The question considered here is which of 9 films with (110) faces that contain oxygen has a work function of 2.25 eV, within 0.09 eV. The work function is calculated for one candidate at a time with PBEsol in the unnamed plane-wave code. Earlier calculations provide the mean nearest-neighbour distance for every candidate. These values are given in the following table.

| candidate | crystal structure | film | mean nearest-neighbour distance (Å) |
|---|---|---|---|
| Mg3CoO4(110) | – | 12 Å, Co at the surface | 2.06 |
| Zn2CuPbO4(110) | – | 8 Å, Pb at the surface | 1.90 |
| Hf2SeO3(110) | – | 11 Å, Se at the surface | 2.13 |
| NiAsO4(110) | I4_1md | 13.2 Å | 1.82 |
| Ti3SeO5(110) | – | 10 Å, Se at the surface | 1.98 |
| Eu3Y2O5(110) | – | 9 Å, Y at the surface | 2.35 |
| NbO(110) | Pm-3m | 13.8 Å | 2.07 |
| NiMoO4(110) | Cmcm | 9.4 Å | 1.78 |
| EuO(110) | rock salt | 5.3 Å | 2.41 |

For films with (110) faces that contain oxygen, previous results indicate that the work function is mostly smaller where the mean nearest-neighbour distance is larger. The choice of the next candidate is based on this trend.

1. Ti3SeO5(110) is calculated first and gives 5.49 eV.
2. Since the value is too high, EuO(110) is calculated next, its mean nearest-neighbour distance (2.41 Å) being larger. The result is 2.29 eV.

Since this result is within the tolerance, the crystal in question is the one looked for.